Which of 10 crystals that contain phosphorus has a minimum direct gap of 1.671 eV, within 0.040 eV? The minimum direct gap is calculated for one candidate at a time with rVV10 in Quantum ESPRESSO. The table below lists the mean nearest-neighbour distance for each candidate. These values come from earlier calculations.

<table>
<tr><th>candidate</th><th>structure</th><th>mean nearest-neighbour distance (Å)</th></tr>
<tr><td>AlP</td><td>R-3m</td><td>2.33</td></tr>
<tr><td>GaAsP2Se6</td><td>R3</td><td>2.39</td></tr>
<tr><td>BP</td><td>P-6m2</td><td>1.86</td></tr>
<tr><td>PH13C16O2</td><td>P-1</td><td>1.20</td></tr>
<tr><td>GaP</td><td>P6_3/mmc</td><td>2.27</td></tr>
<tr><td>GaB2PN2</td><td>Cm</td><td>1.61</td></tr>
<tr><td>BP</td><td>zinc blende</td><td>1.98</td></tr>
<tr><td>ScPbPI2</td><td>P-6m2</td><td>2.98</td></tr>
<tr><td>InB2PN2</td><td>Cm</td><td>1.65</td></tr>
<tr><td>InP</td><td>zinc blende</td><td>2.58</td></tr>
</table>

To decide which candidate to try, we use what is known about crystals that contain phosphorus. Earlier results show that those with a larger mean nearest-neighbour distance mostly have a smaller minimum direct gap.

The first candidate is InB2PN2. Its minimum direct gap comes out as 1.572 eV. This is too low, so the next candidate should have a smaller mean nearest-neighbour distance. We take GaB2PN2, whose mean nearest-neighbour distance is 1.61 Å. It gives 1.683 eV. This matches the target of 1.671 eV within the tolerance, so this crystal is the one we are looking for.